## Finding a suitable minimum optical phonon frequency among crystals of space group P3m1 that contain antimony

The aim is to find, among 10 crystals of space group P3m1 that contain antimony, a crystal with a minimum optical phonon frequency of 70.18 cm⁻¹, allowing 2.00 cm⁻¹. Calculations with PBE in VASP are done for one candidate after another. Earlier calculations give the mean nearest-neighbour distance of each candidate, as listed in the following table.

| candidate | mean nearest-neighbour distance (Å) |
|---|---|
| HfCdSbN | 2.273 |
| Al3BiSbP | 2.552 |
| Al2SbAs | 2.545 |
| CuAuSnSb | 2.730 |
| K2Sn2SbAs | 3.060 |
| Ga2SbP | 2.470 |
| Ag2AuSb | 2.935 |
| Pb2SbCl | 3.067 |
| Ga2SbAs | 2.549 |
| B2SbAs | 2.139 |

Within crystals of space group P3m1 that contain antimony, earlier results link a larger mean nearest-neighbour distance to a lower minimum optical phonon frequency in most cases, which offers a guide for the search. We begin with Pb2SbCl, for which the calculation gives 38.20 cm⁻¹. Being below the target, this result leads us to CuAuSnSb, which has a smaller mean nearest-neighbour distance of 2.730 Å. The calculation returns 69.46 cm⁻¹. Since this result falls within the tolerance, this is the crystal that was sought, found after two runs.